**Crystals of space group P2_1/m: which one has the wanted band gap**

We look for a band gap of 0.78 eV, within 0.10 eV, among 9 crystals of space group P2_1/m. One crystal is calculated at a time. The method is rev-vdW-DF2, and the program is VASP 6.6.1.

The following values of the mean nearest-neighbour distance were calculated earlier. There is one per candidate.

```
candidate  mean nearest-neighbour distance (Å)
HfS3                                      2.34
Ca3SO6                                    1.87
Pb2TeSe                                   3.12
Sn3SO6                                    1.84
Ge3SO6                                    1.72
Sn2Se3S                                   2.68
Pb3SO6                                    1.88
Tl4O3                                     2.38
NbPtSe4                                   2.54
```

For crystals of space group P2_1/m, earlier data link mean nearest-neighbour distance and band gap in opposite directions. A larger mean nearest-neighbour distance mostly comes with a smaller band gap. The search follows this link. Candidate one is Sn2Se3S. Its calculated band gap is 0.47 eV. The value falls short of the target. The search moves to a smaller mean nearest-neighbour distance. NbPtSe4 has 2.54 Å and gives 0.00 eV. NbPtSe4 did not follow the tendency. Its result is further from the target. The mean nearest-neighbour distance is not the whole story, and the search goes on. Since the value was too low, the next candidate needed a smaller mean nearest-neighbour distance. HfS3, at 2.34 Å, was run and gave 1.03 eV. From a straight line through the last two results, the mean nearest-neighbour distance should be about 2.39 Å. Tl4O3, with 2.38 Å, is the nearest one left. It gives 0.73 eV. The value for Tl4O3, 0.73 eV, is within the tolerance. The search is complete.